BN (wurtzite): setting the minimum direct gap by adjusting the uniaxial strain along x

You wanted to know what uniaxial strain along x brings the minimum direct gap of BN (wurtzite) to 7.89 eV, give or take 0.02 eV. I ran LDA calculations in the unnamed code to find out. The calculations can only be run at 0, +0.6, +1.2, +1.8, +2.4 and +3 %.

I started at 0 %, which gave 8.29 eV.

The first run used a setting at one end of the range, and its result was too high. That leaves only the settings on one side, so I tried +1.8 % next, which gave 8.01 eV.

A linear estimate from the last two points puts the target at roughly +2.57 %, so the next run was at +2.4 %, the closest available setting, giving 7.90 eV.

That falls within the tolerance, so no further runs were needed.